This search looked among 11 crystals of three elements for one with an elastic constant C13 of 215 GPa, within 4 GPa. Candidates were calculated one after another using MACE-MPA-0 in MACE 0.3.16.

Values of the volume per atom were available from earlier calculations for all candidates. They are collected in the table below.

| candidate | volume per atom (Å³) |
|---|---|
| Ti7TaC4 (R3m) | 13.344 |
| GdAuSb2 (P4/nmm) | 24.768 |
| Si5Ge4C (R3m) | 19.560 |
| InAuS2 (R-3m) | 24.803 |
| TiVN2 (P-3m1) | 9.293 |
| NiPdSi (P3m1) | 13.493 |
| Ca3Ru2O7 (I4/mmm) | 12.601 |
| Al2SbP (P3m1) | 24.891 |
| CoRhRu (P3m1) | 13.193 |
| LuYS3 (R32) | 24.650 |
| ZrMoSi (P-62m) | 16.824 |

Among crystals of three elements, a larger volume per atom mostly went with a lower elastic constant C13 in earlier results, and the search made use of this. InAuS2 was taken as the first candidate. Its elastic constant C13 was 52 GPa. To raise the value, a smaller volume per atom was needed. TiVN2, with a volume per atom of 9.293 Å³, came next and gave 217 GPa. The value was within the tolerance, so this crystal was taken as the result of the search.